# Which of the crystals of space group C2/m has the wanted effective hole mass

Among 10 crystals of space group C2/m, we looked for one with an effective hole mass of 1.861 mₑ, allowing 0.100 mₑ, and evaluated the candidates one by one with r2SCAN in GPAW. The table below lists the minimum direct gap of each candidate, as known from earlier calculations.

```
candidate	minimum direct gap (eV)
HfTi3O8	2.34
Li2ScAsS4	2.08
TlCu7O4	0.79
Zn2GeSnO6	2.16
Al4GeO8	4.83
YScN2	1.03
Na2CO3	4.89
TlAg3Se2	0.73
Sc5InN6	0.94
YInN2	1.84
```

In earlier results for crystals of space group C2/m, the effective hole mass was mostly larger where the minimum direct gap was larger. The search uses this as a guide.

Starting with HfTi3O8, we obtain 2.361 mₑ. The value is above the target, and the next candidate therefore has a smaller minimum direct gap. For YInN2, with 1.84 eV, the result is 0.625 mₑ. Joining the last two results by a straight line suggests a minimum direct gap of roughly 2.20 eV. The closest remaining candidate is Zn2GeSnO6, at 2.16 eV, which yields 1.425 mₑ. Taken together, the results so far and the rule guiding the search place the wanted crystal at a minimum direct gap between 2.16 eV and 2.34 eV, but none of the remaining untried candidates falls in that range. The closest result was that of Zn2GeSnO6, at 1.425 mₑ, so the search ends here after three runs without a match.